Which of these 12 crystals of space group R3m has a density of 5.70 g/cm³, give or take 0.10 g/cm³? One candidate at a time, LDA calculations in VASP 6.6.1 answer that. Each candidate's mean atomic mass is already available and listed here.

| candidate | mean atomic mass (u) |
|---|---|
| In5SbAs2P2 | 91 |
| AgBiTe2 | 143 |
| MgSiN2 | 20 |
| GaTe | 99 |
| HgZnTe2 | 130 |
| SiGe3Sn | 73 |
| CoSnSb2 | 105 |
| AlGa4As3P2 | 59 |
| HgPbTeS | 142 |
| GaInSbAs | 95 |
| HgCdSe2 | 118 |
| AlBAsN | 32 |

For crystals of space group R3m, earlier results suggest that a higher mean atomic mass usually comes with a higher density, so the choice follows that trend.

First up is SiGe3Sn, which gives 5.08 g/cm³.

The value falls short, so the choice falls on In5SbAs2P2, which has a higher mean atomic mass of 91 u. It gives 5.47 g/cm³.

Since the result is below the target, I picked GaInSbAs, with a higher mean atomic mass of 95 u, and got 5.69 g/cm³.

This crystal matches 5.70 g/cm³ within tolerance, which ends the search.